# Search for the biaxial strain in the (0001) plane that gives CoBiO3 (R3c) the wanted density

For CoBiO3 (R3c), the biaxial strain in the (0001) plane was sought at which the calculated density equals 9.81 g/cm³ within 0.02 g/cm³. All runs used LDA in CP2K. Only the settings -2, -1, 0, +1 and +2 % were accessible in the calculations.

The first run, at +2 %, gives 9.62 g/cm³.

Given that stretching a crystal usually lowers its density, and that the value so far is too low, the next setting is +1 %. It gives 9.71 g/cm³.

A linear estimate from the last two points puts the target near -0.1 %, so the next run is at 0 %, the closest available setting. It yields 9.80 g/cm³.

This lies within the tolerance, so the search ends here.